The target is a volume per atom of 15.910 Å³ ± 0.007 Å³ for Hf2TiTaSi4 (Pmmm). The strain along [100] under uniaxial stress is varied, and each setting is evaluated with PBEsol in VASP. Only the settings -1.5, -0.75, 0, +0.75 and +1.5 % can be used for the runs.

The first run, at -1.5 %, gave 15.796 Å³. It is known that stretching a crystal usually gives it more volume. Because the current value is too low, 0 % was chosen next, and it yielded 15.869 Å³. A linear estimate from the last two results places the target near +0.84 %. The closest available setting is +0.75 %, which gave 15.906 Å³. This is within the tolerance of the target, and the search was ended after three runs.